How to search crystals that contain oxygen for a target volume per atom

Among 13 crystals that contain oxygen, we look for one whose volume per atom comes to 16.63 Å³, allowing 0.30 Å³ either way. We calculate the volume per atom with PBE+D3(BJ) in SIESTA 5.4.2, one crystal at a time. We already know the mean atomic mass of every candidate. It is shown in the table below.

```
candidate	structure	mean atomic mass (u)
MgSnO2	Imma	43.75
LuAl2GaO6	C2/m	39.47
Sr6SnPbO2	Fm-3m	88.36
Ag2Bi2SO3	Imm2	89.22
MgZnO2	Ima2	30.42
ZnSnO2	P4mm	54.02
Mg3P2O8	P2_1/c	20.22
SnO2	P4_2/mnm	50.24
InCuO2	P6_3/mmc	52.59
Mg3ZnO4	Pm-3m	25.29
ZnCdSiGeO6	R3	37.45
Ba2InSbO6	P4/mmm	60.72
CdSnO2	P4mm	65.78
```

Earlier calculations on crystals that contain oxygen show a trend that guides our choice: crystals of this kind with a higher mean atomic mass mostly have a larger volume per atom. To begin, we calculate Sr6SnPbO2 and obtain a volume per atom of 26.99 Å³. To bring the value down, a crystal with a lower mean atomic mass is needed. LuAl2GaO6, with a mean atomic mass of 39.47 u, gives 11.66 Å³. The last two results define a straight line, and that line meets the target at a mean atomic mass of about 55.32 u. Of the remaining candidates, ZnSnO2, with 54.02 u, is the best match. It gives 16.31 Å³. Too low. So the next pick has a higher mean atomic mass. Ba2InSbO6, with 60.72 u, gives 15.01 Å³. The result for Ba2InSbO6 does not follow the rule of thumb and moves away from the target. So we should not rely on the mean atomic mass alone. The search continues. Since the value is too low, a crystal with a higher mean atomic mass is chosen next. This is CdSnO2, with 65.78 u, and it gives 16.64 Å³. This matches the target of 16.63 Å³, so this crystal is the one we were looking for. The search took five runs.